### Looking through crystals of space group Pm for the required minimum direct gap

The task is to find, among 13 crystals of space group Pm, a crystal whose minimum direct gap is 1.996 eV to within 0.200 eV. Each candidate is calculated separately using the unnamed plane-wave code with r2SCAN.

For each candidate, the formation energy from earlier calculations is listed below.

```
candidate    formation energy (eV/atom)
Al3Ga2InP6                      -0.5969
HfSi2Ge3N8                      -0.7113
Zr2HfSiO8                       -3.3765
Si4GeSnN8                       -0.7766
Ba2SrTi3O9                      -3.4251
HfSiSn2O8                       -2.4855
Al3Ga2InAs6                     -0.5203
Ta3VO10                         -2.9053
Al3Ga2InSb6                     -0.2422
Zr2As3PS12                      -0.6440
Al2In2BiAs3                     -0.3461
Si5GeN8                         -1.0857
Mg4ClF7                         -3.4889
```

Earlier results for crystals of space group Pm show that those with a higher formation energy mostly have a smaller minimum direct gap, and I used this to guide my choice.

I started with Si5GeN8. Its minimum direct gap comes out as 4.843 eV. The value is above the target. I therefore chose Al3Ga2InSb6, with its higher formation energy of -0.2422 eV/atom, and got 0.870 eV. From a linear estimate over the last two runs, the formation energy should be about -0.4813 eV/atom. The closest remaining candidate is Al3Ga2InAs6 at -0.5203 eV/atom, which gives 1.359 eV. Drawing a straight line through the two latest results suggests a formation energy of roughly -0.8826 eV/atom. The closest remaining crystal is Si4GeSnN8, at -0.7766 eV/atom, which yields 3.429 eV. A straight line through the last two results puts the target at a formation energy of about -0.5992 eV/atom. Of the remaining candidates, Al3Ga2InP6 comes nearest (-0.5969 eV/atom), and it gives 1.854 eV. I therefore ended the search here, since this is the crystal I set out to find.